Calculations with LDA in CP2K were used to find the biaxial strain in the (001) plane that brings the density of Ge2SiN4 (P2_1/m) to 4.719 g/cm³ within 0.004 g/cm³. Calculations are available only at 0, +0.5, +1 and +1.5 %.

The initial calculation at 0 % yields 4.806 g/cm³.
The result is too high. The side of the next step is fixed by the fact that stretching a crystal usually lowers its density, and the run at +1 % gave 4.747 g/cm³.
A linear estimate based on the last two runs gives about +1.47 %. Of the available settings, +1.5 % is closest. It yields 4.718 g/cm³.
This value lies within the tolerance of the target, and the search stops here.

The complete set of runs, in the order performed, is given in the following table.

```
strain (%)  density (g/cm³)
0                     4.806
1                     4.747
1.5                   4.718
```